The pressure giving a lattice parameter a of 18.28 Å ± 0.07 Å for Cs3I2Br (C2/m) is sought. Runs are made with PBEsol in GPAW 26.7.0. No settings other than 0, 1.5, 3 and 6 GPa can be run.

The search begins at 0 GPa, which gives 18.80 Å. The value so far is too high. Since pressure usually shortens the lattice parameters, the next setting was taken on the side this indicates: 1.5 GPa, which gave 18.25 Å. The result lies within the tolerance of the target, so the search was ended after two runs. The interpolated setting for 18.28 Å is about 1.42 GPa.